This search looks for the biaxial strain in the (100) plane at which the in-plane stress of TiPdSi2 (P2_1/m) equals 1.500 GPa within 0.300 GPa. Each run is a PBE calculation in VASP 6.6.1. The available settings are -1.6, -0.8, +0.8 and +1.6 %. I cannot run the calculation at any other value.

I start at +1.6 %, which gives 2.625 GPa.

So far the result has been too high. More stretching needs more tensile stress, which is why I chose −0.8 % for the next run. The result was −1.378 GPa.

The straight line through the last two results crosses the target at about +0.93 %. At the nearest setting, +0.8 %, I get 1.334 GPa.

That is within the tolerance, so the search stops here.